Among 10 crystals that contain phosphorus, a crystal with a minimum direct gap of 1.4 eV, within 0.1 eV, is sought. Calculations with PBE in Quantum ESPRESSO 7.5 are carried out for one candidate after another. Listed below, for each candidate, is the mean nearest-neighbour distance as obtained in earlier calculations.

| candidate | structure | mean nearest-neighbour distance (Å) |
|---|---|---|
| Cd4PTe2Br | Pmm2 | 2.657 |
| AlGa2P3 | Imm2 | 2.382 |
| GaB3P4 | P-43m | 2.058 |
| GaIn2AsP2 | P3m1 | 2.497 |
| Sr3PN | Pm-3m | 2.745 |
| RbPb2PBr2 | P-6m2 | 3.189 |
| AlGaSbP | Pmm2 | 2.491 |
| Bi2AsPO8 | C2 | 1.743 |
| Al5Sb2P3 | R3m | 2.443 |
| CdGeP2 | I-42d | 2.418 |

Earlier results for crystals that contain phosphorus show that those with a larger mean nearest-neighbour distance mostly have a smaller minimum direct gap. This was used to guide the choice of candidates. The search begins with Bi2AsPO8, which gives 3.6 eV. With the result too high, GaIn2AsP2 is taken next, as its mean nearest-neighbour distance of 2.497 Å is larger. It gives 0.2 eV. The straight line through the two latest results indicates a mean nearest-neighbour distance of about 2.231 Å. Among those left, AlGa2P3, at 2.382 Å, is nearest. It yields 2.0 eV. A straight line through the last two results puts the target at a mean nearest-neighbour distance of about 2.420 Å. Of the remaining candidates, CdGeP2 comes closest (2.418 Å), and it gives 0.6 eV. For the mean nearest-neighbour distance, the data obtained so far and the rule guiding the search place the wanted crystal between 2.382 Å and 2.418 Å. No untried candidate is found in this range, and the search is therefore closed without a match. Across four runs, the result nearest to 1.4 eV was recorded for AlGa2P3, at 2.0 eV.